Which biaxial strain in the (0001) plane yields a volume per atom of 16.475 Å³ (within 0.040 Å³) for ZrHfVRe3 (P6_3mc)? We answer with PBEsol calculations in SIESTA 5.4.2. Runs are possible at -1.5, 0, +1.5 and +3 %, and at no other setting.

At 0 %, the first calculation yields 16.711 Å³.

The current result is too high. We use the fact that stretching a crystal usually gives it more volume and choose -1.5 % as the next setting. This run gives 16.463 Å³.

The result meets the target 16.475 Å³ within the tolerance, and we stop here after two runs.